Finding the biaxial strain in the (001) plane that gives GaInSeS (Pmn2_1) a target volume per atom

Target: a volume per atom of 24.433 Å³ for GaInSeS (Pmn2_1), within 0.080 Å³. Setting varied: biaxial strain in the (001) plane. Each run is calculated with r2SCAN in VASP 6.6.1. The set of permitted settings is limited to -2, -1, 0, +1 and +2 %.

Starting at +2 %, the run returns 25.238 Å³.

It is known that stretching a crystal usually gives it more volume. As the value so far is too high, +1 % is the appropriate next setting. It yields 24.826 Å³.

A straight line through the last two runs reaches the target at about 0.0 %. The nearest available setting is 0 %, which gives 24.424 Å³.

The result matches the target 24.433 Å³ within the tolerance, so no further runs are needed.